# Searching crystals of space group R3m for a wanted minimum direct gap

Target: a minimum direct gap of 2.02 eV, within 0.10 eV, among 14 crystals of space group R3m. Calculations are r2SCAN in VASP, one candidate per run. Geometries: relaxed earlier with PBE, then kept fixed for these calculations.

The mean atomic mass is already known for every candidate and is listed below.

\begin{tabular}{lr}
\hline
candidate & mean atomic mass (u) \\
\hline
GaAlAs2 & 62 \\
ScZnGaO4 & 35 \\
MgPbS2 & 74 \\
GeSiC2 & 31 \\
AlIn4As4P & 82 \\
Cd5Te2Se2S & 101 \\
AlIn3Sb4 & 107 \\
Al2Ga3Sb5 & 87 \\
AlBSbAs & 59 \\
YSc2InN4 & 44 \\
Al2Ga2InSb5 & 92 \\
HfPbO2F2 & 76 \\
Si5Ge3 & 45 \\
CdPbTe2 & 144 \\
\hline
\end{tabular}

Among crystals of space group R3m, a higher mean atomic mass has mostly gone with a smaller minimum direct gap in earlier results, so I let that guide the choice.

For MgPbS2, the first candidate, the result is 1.61 eV.

Too low. I moved to GaAlAs2, whose mean atomic mass is lower (62 u), and got 1.11 eV.

With GaAlAs2 the result got further from the target, so the mean atomic mass alone does not decide it. To bring the value up I chose ScZnGaO4, whose mean atomic mass of 35 u is lower. Its result is 2.73 eV.

A straight line through the last two results puts the target at a mean atomic mass of about 47 u. Among those left, Si5Ge3 comes nearest (45 u), and it gives 1.22 eV.

By a straight line through the last two points, the target lies at a mean atomic mass of about 40 u. Of the candidates left, YSc2InN4 is closest with 44 u. It gives 1.97 eV.

Close enough to 2.02 eV. This is the one.